For Ba2LaCu3O7 (Pmmm), the aim is to find the pressure at which the lattice parameter c comes to 11.3505 Å, within 0.0200 Å, using PBEsol calculations in VASP. Within this work, runs are possible at 0, 2.5, 5, 7.5 and 10 GPa and at no other settings.

First, 0 GPa is tried, giving 11.6270 Å. It is known that pressure usually shortens the lattice parameters. With the present value too high, the next run therefore uses 5 GPa, which yields 11.4407 Å. Linear estimation from the last two runs gives about 7.4 GPa. Of the available settings, 7.5 GPa lies nearest, and it yields 11.3607 Å. The tolerance is satisfied at this point, which concludes the search.